This section searches for the biaxial strain in the (001) plane at which TiWO5 (Pmn2_1) has a strain normal to the plane of -0.820 %, within 0.200 %. The runs use PBE in VASP. At present, the runs are limited to -2.4, -1.2, +1.2 and +2.4 %.

Starting at +2.4 % gives a value of -1.805 %.

The value so far is too low. Since a crystal that is stretched in a plane usually gets thinner across it, the next run uses +1.2 %, which gives -0.935 %.

With the target of -0.820 % met within the tolerance, the search ends.